Among 10 crystals that contain sulfur, the one with a density of 4.268 g/cm³, within 0.200 g/cm³, is sought. The density is calculated for one candidate at a time, with PET-MAD-S 1.6 in UPET. Known values of mean atomic mass are given for all candidates in the following table.

| candidate | mean atomic mass (u) |
|---|---|
| Cu2AgAsS4 (I-4) | 54.77 |
| CdHg3Te2S2 (P4/mmm) | 129.19 |
| ZnAg2SnS4 (I-42m) | 66.01 |
| LiGaS2 (I-42d) | 35.20 |
| Li2TaNbS6 (R3) | 48.01 |
| Sn4Se7S (R3m) | 88.31 |
| ZnCu2SnSe3S (Cm) | 72.52 |
| TiPbSO2 (P4/mmm) | 63.83 |
| HgPbS2 (P4/mmm) | 117.98 |
| La2ZrS2N2 (P-6m2) | 65.88 |

For crystals that contain sulfur, earlier results indicate that mean atomic mass and density mostly rise together. The candidates are chosen with this in mind. A first calculation is made for La2ZrS2N2. It gives 5.325 g/cm³. This is too high. So a crystal with a lower mean atomic mass is taken next: Li2TaNbS6, with 48.01 u. It gives 4.164 g/cm³. This crystal meets the requirement. The search is finished after two runs.